## Search among bismuth-doped crystals for a target maximum gap near the Fermi level

Which of 8 bismuth-doped crystals has a maximum gap near the Fermi level of 0.385 eV, within 0.050 eV? Candidates are calculated one by one, using PBEsol in VASP.

The distance to the site's neighbours of each candidate is known from earlier calculations and is listed below.

```
candidate,crystal structure,defect,mean distance to neighbours (Å)
Pb2TeSe,R-3m,"Bi-doped, cell of 28 atoms",3.07
Mg4TeSe3,P-43m,"Bi-doped, cell of 32 atoms",2.85
GeSnSb4Te8,–,"Bi-doped, sheet, cell of 28 atoms",3.07
SiC,P6_3mc,"Bi-doped, cell of 32 atoms",2.15
AlB2Sb2As,P3m1,"Bi-doped, cell of 24 atoms",2.37
ZnCu2SiSe4,I-4,"Bi-doped, cell of 32 atoms",2.72
Zn2Sn3O8,P6_3mc,"Bi-doped, cell of 26 atoms",2.41
ZrMn2SnO6,R3,"Bi-doped, cell of 40 atoms",2.32
```

Earlier results for bismuth-doped crystals show that those with a larger distance to the site's neighbours mostly have a smaller maximum gap near the Fermi level. This guides the choice of candidates.

The first calculation, for Bi-doped Zn2Sn3O8, yields 1.615 eV.

The value exceeds the target. We therefore moved to Bi-doped Pb2TeSe, whose distance to the site's neighbours is larger at 3.07 Å, and obtained 0.368 eV.

That matches the target of 0.385 eV, so this is the crystal being looked for.